The goal is a maximum atomic spin moment of 3.408 μB for MnPd (C2/m), with a tolerance of 0.010 μB. We vary the pressure and calculate each case with PBEsol in GPAW. Runs can only be made at 0, 3, 6 and 12 GPa.

A first calculation at 0 GPa gives 3.432 μB.

The first setting tried was the outermost one available. The value it produced was too high. Only one direction is left open. The next run uses 3 GPa and returns 3.380 μB.

The search ends without a match. The results for 0 GPa and 3 GPa bracket 3.408 μB, yet neither falls within the tolerance. We keep 0 GPa as the closest, at 3.432 μB. A linear estimate places the target near 1.4 GPa.